### Matching a wanted work function in ZrTe (Pnma) by changing the thickness of a film with (001) faces

I search for the thickness of a film with (001) faces that gives ZrTe (Pnma) a work function of 3.83 eV, within 0.01 eV. The runs use PBEsol in VASP 6.6.1. I relaxed the crystal structures beforehand with PBE, a different method from the one behind these values. I can run the calculations at 3.5, 7, 10.5 and 14 Å and at no other settings.

I start at 7 Å and get 3.90 eV. Too high so far, and one point does not show which way to move. A second run at 14 Å gives 3.82 eV. That is within the tolerance, and the search stops here.